Using r2SCAN in VASP, the effective electron mass was calculated for one candidate at a time, to find which of 13 crystals of space group P4/mmm reaches 0.275 mₑ, within 0.020 mₑ. Previous calculations already provide the minimum direct gap for all candidates. They are collected in the table.

| candidate | minimum direct gap (eV) |
|---|---|
| MgZrAl2O6 | 3.089 |
| Sr3Ti2SnO9 | 2.654 |
| K2PtBr4 | 1.719 |
| NaHf2AlO6 | 0.831 |
| CsGeIBr2 | 0.551 |
| RbKH2 | 3.253 |
| Cs2SnPbF6 | 2.232 |
| Ba4Hf5PbO15 | 4.026 |
| Pb4TeSe2S | 0.393 |
| RbLiH2 | 2.450 |
| CsRbH2 | 2.494 |
| Y2ScAlO6 | 2.908 |
| Sr3HfTi2O9 | 2.573 |

Earlier data on crystals of space group P4/mmm point the way here. Those with a larger minimum direct gap mostly show a larger effective electron mass. First in line is CsGeIBr2. Its effective electron mass is 0.087 mₑ. That is too low, so a crystal with a larger minimum direct gap comes next: K2PtBr4, with a minimum direct gap of 1.719 eV. It gives 0.725 mₑ. A linear estimate from the last two results points to a minimum direct gap near 0.895 eV. The closest remaining candidate is NaHf2AlO6, at 0.831 eV, which yields 0.319 mₑ. No match found. The guiding rule and the data gathered point to a minimum direct gap from 0.551 eV to 0.831 eV, and none of the remaining candidates has one in that interval. Closest so far: NaHf2AlO6, with 0.319 mₑ.